# Looking among crystals of space group P4/mmm for one with the wanted density

We want to find, among 17 crystals of space group P4/mmm, one with a density of 3.76 g/cm³, give or take 0.30 g/cm³. I calculate the density with PBE in the unnamed code for one candidate after the other.

The table below gives the known mean atomic mass of each candidate.

| candidate | mean atomic mass (u) |
|---|---|
| LaPrV2O6 | 47.77 |
| BaMg4Si3 | 39.85 |
| Sr2NbBiO6 | 57.31 |
| TiAlCo2 | 48.18 |
| HfTa3O8 | 70.78 |
| RbZn4As3 | 71.47 |
| KTi2AlO6 | 25.78 |
| Ba2TiMnO6 | 47.35 |
| ZrTi2Pb3O9 | 63.50 |
| Ba2HfNbO6 | 64.21 |
| Sr2ZrVO6 | 41.34 |
| CsRbBr2 | 94.55 |
| FeNi4Ir2Ge | 93.46 |
| Ba3TaRu2O9 | 62.60 |
| ScGa5Co | 64.64 |
| Ti3Pd5 | 84.46 |
| AlCu | 45.26 |

For crystals of space group P4/mmm, earlier results suggest that the mean atomic mass and the density mostly rise together: a higher mean atomic mass tends to mean a higher density. I chose the candidates with this in mind.

First came HfTa3O8. Its density came out at 11.09 g/cm³. The value is too high, so the next choice was KTi2AlO6, whose mean atomic mass is lower at 25.78 u. It came out at 3.73 g/cm³. That matches the target of 3.76 g/cm³ within the tolerance, so this is the crystal I was looking for. It took two runs to find it.